Target: a minimum direct gap of 2.435 eV ± 0.010 eV for TiWO5 (Cc). Parameter varied: biaxial strain in the (100) plane. Method: PBE, Quantum ESPRESSO 7.5. The available settings are limited to 0, +0.8, +1.6 and +2.4 %, and each run uses one of these.

Run 1, at 0 %, gives 2.211 eV. Since the result at the extreme setting was already too low, the search continues on the one remaining side with +1.6 %, which gives 2.363 eV.

Drawing a straight line through the two latest results puts the target near +2.36 %, so the next run is at +2.4 %. It gives 2.440 eV. This meets the target of 2.435 eV within the tolerance, and the search stops here.